What strain along [111] under uniaxial stress brings the band gap of AlP (zinc blende) to 1.455 eV? We accept anything within 0.006 eV and find it with PBEsol calculations in the unnamed code. The settings we can run are 0, +1.2, +2.4 and +3.6 %, and those are the only ones available to us.

The first run is at +3.6 %, and it gives 1.325 eV. Starting at the edge of the available settings gave a value below what we want. Nothing lies past that edge, so the search can only continue inward, with +2.4 %. That run gives 1.376 eV. If we draw a straight line through the last two points, it hits the target near +0.5 %. So we run at 0 %, the closest available setting, and get 1.453 eV. That is within the tolerance of the target, so the search ends here.

Laid out in order, the runs look like this.

<table>
<tr><th>strain (%)</th><th>band gap (eV)</th></tr>
<tr><td>3.6</td><td>1.325</td></tr>
<tr><td>2.4</td><td>1.376</td></tr>
<tr><td>0</td><td>1.453</td></tr>
</table>